We look for the crystal among 11 crystals of four elements whose maximum zone-centre phonon frequency without LO shift is 613 cm⁻¹, within 20 cm⁻¹, and calculate the maximum zone-centre phonon frequency without LO shift of one candidate at a time with PET-MAD-S 1.6 in UPET.

Earlier calculations supply the volume per atom for all candidates, and the table below lists them.

| candidate | structure | volume per atom (Å³) |
|---|---|---|
| HfTi2CN2 | I4/mmm | 10.617 |
| Al2Ga5InAs8 | Cm | 23.541 |
| CaZrAg2Pb2 | P-62m | 23.677 |
| BaMgCl2F2 | R-3m | 22.277 |
| YSc2GaN4 | C2/m | 11.786 |
| AlGaSbP | Cm | 24.493 |
| AlB2PN2 | I-4m2 | 9.388 |
| YSc3GaN5 | R3m | 11.518 |
| Lu4AsPSe3 | P-6m2 | 25.670 |
| Hf2TiMoN2 | Amm2 | 13.656 |
| Ti3Ta3Al2C4 | P-3m1 | 12.941 |

Earlier results for crystals of four elements show that those with a larger volume per atom mostly have a lower maximum zone-centre phonon frequency without LO shift, and this guides the choice of the next candidate.

The search starts with Lu4AsPSe3, whose maximum zone-centre phonon frequency without LO shift comes out at 248 cm⁻¹. The result falls short of the target. We turn to a crystal with a smaller volume per atom, Hf2TiMoN2 with 13.656 Å³, and obtain 625 cm⁻¹. The search therefore ends with this crystal, after two runs.